This search uses PBEsol in VASP to find out at which biaxial strain in the (0001) plane the strain normal to the plane of Pt3Ru5 (P-6m2) comes to 0.79 %, within 0.20 %. The available settings are limited to -2, -1, +1 and +2 %.

Run one is at +1 % and comes out at −0.79 %. The current value is too low. It is known that a crystal that is stretched in a plane usually gets thinner across it, so −2 % is the sensible next setting. It gives 1.52 %. A straight line through the last two runs reaches the target at about −1.1 %. The nearest available setting is −1 %, which gives 0.78 %. That falls within tolerance, which finishes the search in three runs.